Find one of 11 crystals that contain iron whose longitudinal speed of sound is 5.7 km/s, within 0.1 km/s. You compute the candidates one after another using SevenNet-0 in SevenNet 0.13.0.

Here is the known mean atomic mass of each candidate.

| candidate | mean atomic mass (u) |
|---|---|
| Li4FeF7 (F-43m) | 18.05 |
| Fe2PdPt (Pmmm) | 103.30 |
| FeCoNi2 (Pmm2) | 58.04 |
| Ti4V4Mn4Fe3Co (I4mm) | 52.59 |
| Fe2Ni2AuPt3 (Pmm2) | 126.41 |
| Cd2Fe6CN (P4/mmm) | 58.59 |
| MnFeCo2 (P4mm) | 57.16 |
| MnFeCo2Pt4 (Pmm2) | 126.12 |
| In2FeO4 (spinel) | 49.93 |
| MnFeNi9Pt (P4mm) | 69.51 |
| Fe2Ru (Fmmm) | 70.92 |

Past results for crystals that contain iron guide the search. In these crystals a higher mean atomic mass mostly means a lower longitudinal speed of sound.

You start with MnFeNi9Pt, which gives 5.3 km/s. The result lies below the target. You move to a lower mean atomic mass and pick MnFeCo2 (57.16 u), which yields 7.6 km/s. The value is too high. Next is Cd2Fe6CN, whose mean atomic mass of 58.59 u is higher, and the result is 5.7 km/s. The value is close enough to 5.7 km/s, so this crystal is the answer.